**Tuning the density of Sr2ZrO4 (I4/mmm) through the biaxial strain in the (001) plane**

At which biaxial strain in the (001) plane does Sr2ZrO4 (I4/mmm) reach a density of 5.02 g/cm³, within 0.01 g/cm³? This is answered with revTPSS calculations in VASP. Only the settings 0, +0.8, +1.6 and +2.4 % are available for calculation.

At +2.4 %, the first run yields 4.85 g/cm³. The search has so far given a value that is too low. We used the fact that stretching a crystal usually lowers its density to choose the next setting. That setting is +0.8 %. The result is 4.96 g/cm³.

The last two runs, joined by a straight line, point to about -0.07 %. The closest available setting, 0 %, gives 5.02 g/cm³. This is within the tolerance. The search is complete.